Target: a minimum optical phonon frequency of 46.9 cm⁻¹ for HfIn3N4 (Pm-3m), within 3.0 cm⁻¹. Setting varied: biaxial strain in the (110) plane. Method: PBEsol in the unnamed code. The data set covers -0.8, 0, +0.8 and +1.6 % and no other settings.

First run: at +0.8 %, 89.3 cm⁻¹. Too high. A single run gives no direction, so we try 0 %. The result is 102.9 cm⁻¹.

Wrong direction. A run at +1.6 %, on the other side, gives 47.8 cm⁻¹. This is close enough to 46.9 cm⁻¹. The search is complete.